# Searching single layers for a chosen ionisation energy

Goal: among 11 single layers, find one whose ionisation energy is 7.911 eV within 0.100 eV. Method: PBE0@PBE calculations in GPAW 26.7.0, one candidate after another. Before these calculations, the structures had been relaxed with PBEsol, which is a different method.

The table below lists the band gap for each candidate. These values come from earlier calculations.

```
candidate,band gap (eV)
GeSn2S3,2.7
GeP,3.0
LiIO4,5.6
BiSbTeSe2,1.9
AlBAs2,2.9
Si3Ge2SnP6,3.0
Al6Se5S,3.4
GaIn5Te5Se,2.5
NaInI4,3.1
PbTe,2.2
TaNbSe2S2I4,2.9
```

Earlier results for single layers show that those with a larger band gap mostly have a higher ionisation energy. This rule guides the choice of the next candidate.

The first calculation is for Si3Ge2SnP6 and gives 6.405 eV. This is too low, so the next candidate should have a larger band gap. We take Al6Se5S, whose band gap is 3.4 eV. It gives 6.799 eV. To raise the result, we choose a larger band gap. The candidate LiIO4 (5.6 eV) gives 10.214 eV. The search stops after three runs without a result. According to the results so far and the guiding rule, the band gap of the wanted crystal should lie between 3.4 eV and 5.6 eV. No candidate left untried lies within this interval. The closest value came from Al6Se5S: 6.799 eV.